The biaxial strain in the (010) plane is varied until the minimum direct gap of LaLuAl2O6 (Pmma) comes to 4.27 eV, within 0.01 eV. The runs use PBE+D3(BJ) in CP2K 2026.2. The structures come from an earlier relaxation with PBE. Only -3.6, -2.4, -1.2 and 0 % are possible as settings for the runs.

The search starts at −3.6 %. The result is 4.15 eV. The first run used a setting at one end of the range, and its result was too low. Only settings on one side of it remain. The next run uses −2.4 % and gives 4.22 eV.

A straight line through the last two points crosses the target at about −1.5 %. Of the available settings, −1.2 % is nearest. It gives 4.27 eV. That meets the target within the tolerance, so the search finishes with three runs.

The runs above are gathered in one table, in the order of calculation.

```
strain (%),minimum direct gap (eV)
-3.6,4.15
-2.4,4.22
-1.2,4.27
```